# A search over the strain along [110] under uniaxial stress for a wanted density of Sr2MnO4 (I4/mmm)

The aim of this experiment is to find the strain along [110] under uniaxial stress at which Sr2MnO4 (I4/mmm) has a density of 5.15 g/cm³, with a tolerance of 0.01 g/cm³. The runs use PET-OMat-S in UPET 0.3.1. We can perform runs at -2, -1, 0, +1 and +2 %, but at no other settings.

A first calculation at 0 % returns 5.22 g/cm³. The present result is too high, and stretching a crystal usually lowers its density. This points to +2 % as the next setting. There the value comes out at 5.15 g/cm³. The deviation from the target is now within the tolerance. The search therefore ends after two runs.